Searching films with (11-20) faces for a target surface energy

Which of 11 films with (11-20) faces has a surface energy of 0.41 J/m², within 0.04 J/m²? We calculate the surface energy for one candidate at a time, with PBEsol in GPAW.

For each candidate, the mean nearest-neighbour distance comes from earlier calculations. They are listed here.

| candidate | crystal structure | film | mean nearest-neighbour distance (Å) |
|---|---|---|---|
| B3BiSbAs(11-20) | P3m1 | 7.3 Å | 2.15 |
| BaSrZnAs2(11-20) | P3m1 | 8.7 Å | 2.74 |
| Al2GaCu2(11-20) | P3m1 | 4.1 Å | 2.49 |
| Ga2TeSe(11-20) | R-3m | 5.9 Å | 2.71 |
| CdPb(11-20) | WC type | 8.5 Å | 3.05 |
| ZnAl4Pd(11-20) | R-3m | 6.2 Å | 2.53 |
| KBiS2(11-20) | R-3m | 8.2 Å | 2.71 |
| CuRhO2(11-20) | R-3m | 4.6 Å | 1.85 |
| Al2InAs3(11-20) | P3m1 | 6.2 Å | 2.48 |
| B3AsP2(11-20) | P3m1 | 6.5 Å | 1.93 |
| InN(11-20) | wurtzite | 3.5 Å | 2.05 |

For films with (11-20) faces, earlier results point one way. When the mean nearest-neighbour distance is larger, the surface energy is mostly lower. That helps decide which candidate to try.

First up is ZnAl4Pd(11-20), with a surface energy of 1.29 J/m².

Too high. CdPb(11-20) has a larger mean nearest-neighbour distance, namely 3.05 Å, so it comes next. It gives 0.43 J/m².

CdPb(11-20) hits the mark at 0.43 J/m². It took two runs to get there.